A crystal with an elastic constant C12 of 27.6 GPa, within 5.0 GPa, is sought among 12 crystals of space group R-3m. One candidate at a time is calculated with PET-MAD-S 1.6 in UPET 0.3.1.

For each candidate, the mean nearest-neighbour distance has been calculated before. These values are summarised in the table that follows.

| candidate | mean nearest-neighbour distance (Å) |
|---|---|
| TiSn3S8 | 2.5096 |
| TiNb4C2N3 | 2.1850 |
| LiYF4 | 2.2215 |
| Zr2V2C3N | 2.1928 |
| Pb5Te2S3 | 3.0619 |
| Sc4Te2Se | 2.8428 |
| Mo2SiC | 2.2569 |
| NaLi4F5 | 2.0512 |
| MgPbS2 | 2.7400 |
| NaAgF2 | 2.3266 |
| Pb6As3P | 2.9540 |
| CsRbF2 | 2.8777 |

Earlier results are available for crystals of space group R-3m. They show that the elastic constant C12 mostly falls as the mean nearest-neighbour distance rises, so a larger mean nearest-neighbour distance points to a lower elastic constant C12. This guides the selection. Starting with NaAgF2, the result is 40.4 GPa. Since the value is too high, TiSn3S8 is taken next for its larger mean nearest-neighbour distance of 2.5096 Å. The result is 28.9 GPa. With 28.9 GPa, TiSn3S8 meets the target of 27.6 GPa. The search took two runs.